# Finding the pressure that gives FePdAs2Se2 (P2_1) a chosen mean nearest-neighbour distance

For FePdAs2Se2 (P2_1) we are looking for the pressure that gives a mean nearest-neighbour distance of 2.3185 Å, with a tolerance of 0.0030 Å. The calculations use PET-OMAD-S in UPET 0.3.1. The list of possible settings is short: 0, 2.5, 5, 7.5 and 10 GPa. Nothing outside that list can be run.

We begin at 0 GPa, which gives 2.3554 Å. The result is too high. It helps to recall that pressure usually brings the atoms closer together. Following that, we try 5 GPa, which gives 2.3265 Å. The linear estimate from the last two runs is about 6.4 GPa. We take 7.5 GPa, the nearest setting we have, which gives 2.3139 Å. So the search ends without a setting that works. The results for 5 GPa and 7.5 GPa sit on either side of 2.3185 Å, and each is outside the tolerance. Of the two, 7.5 GPa comes closest, with 2.3139 Å. Drawing a straight line between them, we would reach the target at roughly 6.6 GPa.